Our task is to find, among 11 crystals of space group Cm, a crystal whose mean nearest-neighbour distance is 2.20 Å, within 0.02 Å. We use optB88-vdW in SIESTA 5.4.2 and calculate one candidate after another. The table below lists the mean atomic mass of each candidate, which we already know.

```
candidate     mean atomic mass (u)
Si3Ge4Pb2C                      80
YScIn2N4                        52
Al2TeSe                         65
Ga2TeSe                         87
LaY2ScO6                        46
Nb3W3C5                         81
ZrNi2GeN4                       42
Zr2HfMoN4                       64
In2TeSe                        109
Hg6Se5S                        136
AlGa2In2BAs6                    71
```

To choose well, we use what earlier results show for crystals of space group Cm, namely that a higher mean atomic mass mostly comes with a larger mean nearest-neighbour distance.

1. First we calculate ZrNi2GeN4 and get a mean nearest-neighbour distance of 1.89 Å.
2. The value is below the target. We move to a higher mean atomic mass and pick Si3Ge4Pb2C, with 80 u, which gives 2.41 Å.
3. The linear estimate from the last two results is a mean atomic mass of about 65 u. Among those left, Al2TeSe is nearest at 65 u, and its result is 2.56 Å.
4. Al2TeSe moved us away from the target, which the rule of thumb did not predict. This shows that the mean atomic mass is only part of the story. We continue the search. We are above the target, which points to a lower mean atomic mass. The next candidate is LaY2ScO6, with a mean atomic mass of 46 u, and it gives 2.21 Å.

This crystal matches the target of 2.20 Å, so we are done after four runs.